# Dependence of the uniaxial stress of NaMgAs (P4/nmm) on strain along [001] under uniaxial stress

For NaMgAs (P4/nmm), the strain along [001] under uniaxial stress is adjusted until the calculated uniaxial stress lies within 0.07 GPa of 0.72 GPa. All runs use revPBE in SIESTA 5.4.2. The set of permitted settings is restricted to -1.5, -0.75, +0.75 and +1.5 %.

A first calculation at -1.5 % returns -0.73 GPa. The current result is too low, and more stretching needs more tensile stress. The search therefore moves to -0.75 %. Result: -0.36 GPa.

The linear estimate based on the last two runs is +1.44 %. At +1.5 %, the nearest setting available, the result is 0.69 GPa. With this result the target of 0.72 GPa is reached within the tolerance, and the search stops.